The question here is at which share of Al replaced by Ga the lattice parameter c of AlCuO2 (P6_3/mmc) reaches 11.4589 Å, within 0.0070 Å. I answered it with r2SCAN calculations in VASP. Keep in mind that we can run it at 0, 25, 50, 75 and 100 %, and at no other setting.

The first run, at 75 %, gave 11.4299 Å.

This is below the target, but a single run doesn't show which way to move. A second run at 100 % gave 11.4630 Å.

This result is close enough to 11.4589 Å, so no further runs are needed. The search took two runs in total.